At which strain along [110] under uniaxial stress does CoSi2 (fluorite) reach a volume per atom of 12.91 Å³, to within 0.01 Å³? This is settled by MACE-MPA-0 calculations run in MACE. Available settings for the runs: -3, -1.5, 0, +1.5 and +3 %, and no others.

A first run is made at −3 % and gives 12.85 Å³. Result too low at this point. It is known that stretching a crystal usually gives it more volume. Following that, 0 % was tried and gave 12.97 Å³. The target should fall at about −1.5 %, going by a straight line through the last two runs. −1.5 % is the nearest available choice and gives 12.91 Å³. That is within tolerance, so the search stops here.